## Finding the biaxial strain in the (001) plane that gives TiTa2NbC4 (Cmmm) a set strain normal to the plane

The biaxial strain in the (001) plane is sought at which the strain normal to the plane of TiTa2NbC4 (Cmmm) comes to 1.045 % (tolerance 0.090 %). Method: LDA in VASP 6.6.1. Runs are possible only at -1.6, -0.8, +0.8 and +1.6 %.

The first run, at +1.6 %, gives -0.890 %. Value too low. Since a crystal that is stretched in a plane usually gets thinner across it, next: +0.8 %, giving -0.460 %.

Drawing a straight line through the last two results gives roughly -2.00 %. The closest setting, -1.6 %, yields 0.993 %. The target of 1.045 % is met within the tolerance, and the search stops here.

Here are the runs in the order they were carried out.

| strain (%) | normal strain (%) |
|---|---|
| 1.6 | -0.890 |
| 0.8 | -0.460 |
| -1.6 | 0.993 |